**Target in-plane stress for W4Se5S3 (P3m1): scan of biaxial strain in the (0001) plane**

Calculations with GFN1-xTB in tblite determine the biaxial strain in the (0001) plane that brings the in-plane stress of W4Se5S3 (P3m1) to 4.7 GPa within 0.5 GPa. Calculations can be run at -3, -1.5, +1.5 and +3 % and at no other settings.

Starting at −1.5 %, the result is −3.4 GPa. As more stretching needs more tensile stress, a value that is too low points to +1.5 %. That run gives 3.1 GPa. Correct direction but too small a step. Run at +3 % gives 5.8 GPa. Neither +1.5 % nor +3 %, the two settings whose results enclose 4.7 GPa, is within tolerance. +3 % is closer, giving 5.8 GPa. A straight line between them places the target at approximately +2.4 %.